Adjustment of biaxial strain in the (110) plane to set the volume per atom of WSi2 (I4/mmm)

At which biaxial strain in the (110) plane does the volume per atom of WSi2 (I4/mmm) come to 12.643 Å³, within 0.060 Å³? Runs with mBEEF in VASP were made to find out. The set of settings was fixed in advance at -3, -1.5, 0, +1.5 and +3 %, so runs could be made at these values only.

The first run, at 0 %, gave 13.146 Å³. The value so far was too high. Since stretching a crystal usually gives it more volume, the next run used −1.5 %, which gave 12.823 Å³. A straight line through the last two runs reached the target at about −2.3 %. The nearest setting available, −3 %, gave 12.506 Å³. Results for −3 % and −1.5 %, neighbouring settings, fell on either side of 12.643 Å³, both outside the tolerance, so no setting was found. The result for −3 %, 12.506 Å³, was the closest. On a straight line between the two results the target would be reached at about −2.4 %.

The runs were made in the following order.

```
strain (%)  volume per atom (Å³)
0                         13.146
−1.5                      12.823
−3                        12.506
```